# Point defects in crystals that contain silicon screened by substitution energy

Task: among 9 point defects in crystals that contain silicon, find one whose substitution energy is 3.700 eV, within 0.100 eV. The substitution energy comes from MACE-MPA-0 calculations in MACE, done one at a time.

For each candidate, the change in volume per atom is already known from previous calculations. The table lists these values.

| candidate | crystal structure | defect | change in volume (%) |
|---|---|---|---|
| Ni2Pd2SiGe3 | Pm | As-doped, cell of 32 atoms | 1.1 |
| Zr3Si3N8 | R3 | Ge-doped, cell of 28 atoms | 5.2 |
| TiNiSi | Pnma | Ge-doped, cell of 24 atoms | 0.8 |
| Si2GeN4 | R3m | S-doped, cell of 28 atoms | 5.1 |
| SiGe2Sn | R3m | Bi-doped, +3% biaxial strain in the (0001) plane, cell of 28 atoms | 0.3 |
| Si3Ge3Sn2 | Cm | Sb-doped, cell of 32 atoms | -0.2 |
| SiGe2 | Imma | Al-doped, cell of 30 atoms | 0.4 |
| CoPtSi4 | R-3m | Al-doped, cell of 24 atoms | 2.9 |
| Li2TiSiO5 | P4/nmm | Zr-doped, cell of 36 atoms | 1.9 |

For point defects in crystals that contain silicon, earlier results show that the substitution energy is mostly higher where the change in volume per atom is larger. This helps in choosing which candidate to try.

1. First comes Zr-doped Li2TiSiO5, with a substitution energy of -0.264 eV.
2. Too low. The search moves to a larger change in volume per atom and takes Ge-doped Zr3Si3N8 (5.2 %). Its result is 4.697 eV.
3. Joining the last two results by a straight line suggests a change in volume per atom of about 4.5 %. S-doped Si2GeN4, at 5.1 %, is the nearest remaining candidate and gives 3.691 eV.

The result meets the target value 3.700 eV. This crystal is the one sought, found after three runs.